# Searching crystals of space group P3m1 for a target density

Among 12 crystals of space group P3m1, we search for a density of 4.7 g/cm³, with a tolerance of 0.1 g/cm³. The density is calculated for one candidate after another, with Stillinger-Weber in LAMMPS 22 Jul 2025.

Below is the known mean atomic mass for each candidate.

```
candidate	mean atomic mass (u)
Zn3Cd5SeS7	66.3
Cd3TeSe2	103.8
Zn5CdTe3Se3	88.3
Hg6TeSe4S	139.9
Cd2HgTe3	134.7
Zn2Cd4Se5S	83.9
Zn2CdS3	56.6
Zn5HgSe2S4	67.8
Zn6TeSe3S2	68.4
Cd8Te3Se5	104.8
ZnHgSe2	106.0
Hg3TeSeS	140.1
```

The choice was guided by earlier results for crystals of space group P3m1. In that group, those with a higher mean atomic mass mostly have a higher density.

First we calculate Zn2Cd4Se5S. It gives 5.5 g/cm³. The value is too high, so the next crystal needs a lower mean atomic mass. We try Zn3Cd5SeS7 (66.3 u) and get 4.8 g/cm³. This is within the tolerance. So this crystal is the one, found after two runs.